We ask at which pressure the band gap of LaBO3 (Pnma) reaches 4.950 eV, within 0.010 eV, and answer this with PBE calculations in VASP 6.6.1. Structural relaxation had been carried out beforehand with PBEsol, and these structures were used without change. It should be kept in mind that the calculations were restricted to 0, 1.5, 3 and 6 GPa.

The first run, at 0 GPa, gives 4.815 eV.

With the extreme setting already giving too low a value, the search can only proceed in one direction. The next run therefore uses 1.5 GPa, and the value it gives is 4.884 eV.

A straight line through the last two runs reaches the target at about 2.9 GPa. The nearest available setting is 3 GPa, which gives 4.944 eV.

This meets the target of 4.950 eV within the tolerance, which concludes the search after three runs.

For reference, all of these runs are collected in the following table in the order they were made.

| pressure (GPa) | band gap (eV) |
|---|---|
| 0 | 4.815 |
| 1.5 | 4.884 |
| 3 | 4.944 |